At which strain along [11-20] under uniaxial stress does the uniaxial stress of MgH2O2 (P-3m1) reach −0.87 GPa, within 0.20 GPa? To answer this, calculations with PBE+D3(BJ) in Quantum ESPRESSO are run at several settings. In answering it, we can draw only on calculations at -1, -0.5, +0.5 and +1 %, the settings at which runs are possible.

We begin at +0.5 %, where the calculation yields 0.75 GPa. The result up to this point is too high. It is known that more stretching needs more tensile stress, so the setting has to be shifted accordingly, and with −1 % the calculation gives −1.56 GPa. A straight line through the last two runs reaches the target at about −0.55 %. The nearest available setting is −0.5 %, and there the result is −0.77 GPa. This lies within the tolerance of the target, so the search ends here.

The runs described above are gathered in the table that follows, arranged in the order in which they were performed.

| strain (%) | uniaxial stress (GPa) |
|---|---|
| 0.5 | 0.75 |
| −1 | −1.56 |
| −0.5 | −0.77 |